Among 14 crystals that contain tantalum, we look for one whose mean nearest-neighbour distance lies within 0.03 Å of 1.87 Å. The calculations use VASP at the PBE level, one candidate at a time. The table below gives the known mean atomic mass of every candidate.

```
candidate           mean atomic mass (u)
TaPdGe (P4/nmm)                   120.00
HfTa2SiC2 (P3m1)                   98.75
TaVO4 (R-3m)                       49.31
Hf2TaVC2 (Cm)                     102.15
ScTaPb2Se6 (Fm-3m)                111.41
TaNbAl2O8 (Cm)                     37.98
ZrTa3C4 (Pmmm)                     85.26
TaAs (P-62m)                      127.94
TiTaCo2 (Pmm2)                     86.67
TaNbO5 (Pmn2_1)                    50.55
TiTa2WO8 (Pm)                      60.13
TaCu (P4/nmm)                     122.25
TaMo3C4 (Pm-3m)                    64.61
YScTaNbO8 (C2)                     44.64
```

Among crystals that contain tantalum, a higher mean atomic mass has mostly gone with a larger mean nearest-neighbour distance in earlier results. The search uses this to decide which candidate to try. The search starts with TaMo3C4. Its mean nearest-neighbour distance comes out at 2.20 Å. Since the value is too high, TaNbAl2O8 is tried next because of its lower mean atomic mass of 37.98 u. Its result is 1.88 Å. The value is close enough to 1.87 Å, so this is the crystal required.